Finding the biaxial strain in the (010) plane that sets the volume per atom of TiSiO4 (Cmmm)

The target is a volume per atom of 8.86 Å³ for TiSiO4 (Cmmm), with a tolerance of 0.02 Å³. The biaxial strain in the (010) plane is varied, and each setting is calculated with PBEsol in VASP. Only the values -2.25, -1.5, -0.75 and 0 % can be sampled in the calculations.

A first run at 0 % yields 9.12 Å³. The value is too high at this point. We moved to -0.75 %, since stretching a crystal usually gives it more volume. The new value is 8.99 Å³. A linear estimate from the last two runs puts the target near -1.50 %. The closest setting is -1.5 %. It gives 8.87 Å³. The result is within the tolerance, so the search stops. In total we made three runs.